### Which of the crystals of space group P-4m2 that contain lead has the wanted bulk modulus

Which of 13 crystals of space group P-4m2 that contain lead has a bulk modulus of 73.12 GPa, within 4.00 GPa? The bulk modulus is calculated with PET-OMat-S in UPET, one candidate at a time. For the candidates, earlier calculations provide the formation energy listed here.

\begin{tabular}{lr}
\hline
candidate & formation energy (eV/atom) \\
\hline
Ba2Mg4Pb3Sb & -0.4223 \\
MnAl2RePb2 & 0.2105 \\
Ge2SnPb & 0.1504 \\
Y2MnFePb2 & -0.1496 \\
Ba2Mg4PbSb3 & -0.5515 \\
Ni3Pt3Pb2 & 0.0234 \\
SiGe2Pb & 0.2172 \\
LiAgPbN2 & 0.5843 \\
Ge3Pb & 0.1758 \\
Si14GePb & 0.0921 \\
Ca2Pb3Sb3 & -0.3678 \\
Fe3Co3Pb2C2 & 0.2586 \\
Ca2SnPb3Sb2 & -0.3605 \\
\hline
\end{tabular}

Guiding the choice here is a trend from earlier results for crystals of space group P-4m2 that contain lead, in which a higher formation energy mostly comes with a higher bulk modulus.

For the first candidate, SiGe2Pb, the result is 48.43 GPa.

Since the result is too low, LiAgPbN2 is chosen for its higher formation energy (0.5843 eV/atom). It gives 69.57 GPa.

Here the result falls within the tolerance, identifying this crystal as the one looked for.